The task is to find which of 9 crystals that contain hafnium has a formation energy of -2.35 eV/atom, within 0.10 eV/atom. The formation energy is calculated for one candidate at a time with PBE in Quantum ESPRESSO 7.5. The table below lists the mean nearest-neighbour distance of the candidates, taken from previous calculations.

| candidate | structure | mean nearest-neighbour distance (Å) |
|---|---|---|
| HfTiPb2O6 | P4/mmm | 2.158 |
| HfSi3O8 | C2 | 1.654 |
| HfTaNi6 | P-6m2 | 2.532 |
| Hf3C2 | R3m | 2.252 |
| Hf3VCN3 | Amm2 | 2.212 |
| Ca4HfO6 | R-3c | 2.190 |
| Zr2HfTiSe8 | P-4m2 | 2.666 |
| CaZrHfPbO6 | F-43m | 2.239 |
| HfRuN2 | P-6m2 | 2.226 |

Among crystals that contain hafnium, a larger mean nearest-neighbour distance has in earlier results mostly gone with a higher formation energy, and the selection is made accordingly.

1. Starting with HfTaNi6, the result was -0.43 eV/atom.
2. As the value is too high, the search moved to a smaller mean nearest-neighbour distance, choosing HfTiPb2O6 (2.158 Å). The calculation gave -2.37 eV/atom.

With a result of -2.37 eV/atom, HfTiPb2O6 lies within the tolerance. In total, two runs were needed.